## Tuning the volume per atom of Mg6ZnO7 (R-3m) by strain along [0001] under uniaxial stress

The strain along [0001] under uniaxial stress at which the volume per atom of Mg6ZnO7 (R-3m) equals 9.15 Å³ within 0.01 Å³ is sought. Calculations are carried out with PET-OMAD-S+D3(BJ) in UPET. Only the settings -1.6, -0.8, 0, +0.8 and +1.6 % are available for runs.

The search is started at 0 %, where 9.19 Å³ is found. The value obtained so far is too high. Since stretching a crystal usually gives it more volume, the next run is made with -0.8 %, which gives 9.15 Å³. With this result inside the tolerance, the search is complete after two runs.